We want to know at which strain along [001] under uniaxial stress the band gap of SiSn3O8 (Cmmm) comes to 2.518 eV, allowing a deviation of 0.010 eV. Calculations with HSE06@PBE in GPAW give the answer. Before these calculations, the structures had been relaxed with another method, PBE. Calculations are available at 0, +1, +2 and +3 % and at no other settings.

A first calculation at 0 % yields 2.739 eV.

The first run was made at an extreme setting, and the result was above the target. This leaves settings on one side only. We therefore try +2 % next and obtain 2.585 eV.

If we draw a straight line through the last two results, it meets the target at roughly +2.9 %. We use the closest setting, +3 %, and obtain 2.512 eV.

That is close enough to 2.518 eV, and no further runs are needed.